Search over pressure for a target band gap in Li2O (antifluorite)

Calculations with PBE in Elk were used to determine at which pressure the band gap of Li2O (antifluorite) comes to 5.08 eV, within 0.01 eV. The calculations start from structures that had already been relaxed with r2SCAN. Runs are available at 0, 1.5, 3, 4.5 and 6 GPa and at no other settings, which means the setting in question can only be one of these.

The search begins at 0 GPa, where the result is 5.05 eV. With the first run placed at an extreme setting and its result too low, the remaining choices all lay on one side of it. The search therefore continued with 1.5 GPa, and the result there was 5.08 eV. This satisfies the tolerance, and the search is complete.